This search targets a band gap of 2.2 eV (within 0.3 eV) among 14 crystals that contain lithium. I calculate candidates one by one with LDA in GPAW.

Earlier calculations give the formation energy for each candidate, as summarised below.

<table>
<tr><th>candidate</th><th>structure</th><th>formation energy (eV/atom)</th></tr>
<tr><td>NaLi2As</td><td>Heusler</td><td>-0.640</td></tr>
<tr><td>Li6MgCl8</td><td>Fm-3m</td><td>-2.044</td></tr>
<tr><td>LiGaO2</td><td>R-3m</td><td>-2.279</td></tr>
<tr><td>Li2CuAs</td><td>Heusler</td><td>-0.339</td></tr>
<tr><td>NaLi5Cl6</td><td>C2/m</td><td>-2.009</td></tr>
<tr><td>LiAl2Ir</td><td>Heusler</td><td>-0.733</td></tr>
<tr><td>LiF</td><td>rock salt</td><td>-3.131</td></tr>
<tr><td>LiIn2AgS4</td><td>I-4</td><td>-0.766</td></tr>
<tr><td>LiIn3</td><td>Cu3Au type</td><td>-0.191</td></tr>
<tr><td>Na5LiS6</td><td>Amm2</td><td>-0.945</td></tr>
<tr><td>LiAlO2</td><td>R-3m</td><td>-3.044</td></tr>
<tr><td>Li2AlPd</td><td>F-43m</td><td>-0.547</td></tr>
<tr><td>Li2AgBi</td><td>Pm-3m</td><td>-0.297</td></tr>
<tr><td>LiAlGe</td><td>half-Heusler</td><td>-0.328</td></tr>
</table>

Since earlier results for crystals that contain lithium mostly pair a higher formation energy with a smaller band gap, I use the formation energy to pick which candidate to try.

Li2CuAs is calculated first and gives 0.0 eV. Too low. A crystal with a lower formation energy comes next, namely Na5LiS6 at -0.945 eV/atom, which gives 0.5 eV. Drawing a straight line through the two most recent results, I place the target at a formation energy of about -3.005 eV/atom. Among those left, LiAlO2 (-3.044 eV/atom) lies nearest and gives 6.6 eV. Since the value is too high, the next candidate should have a higher formation energy. I take NaLi5Cl6 (-2.009 eV/atom), which yields 6.2 eV. I stopped the search once no untried candidate remained with formation energy between -2.009 eV/atom and -0.945 eV/atom, the range implied by my results and by the search rule. In total I made four runs. The closest I came was Na5LiS6's 0.5 eV.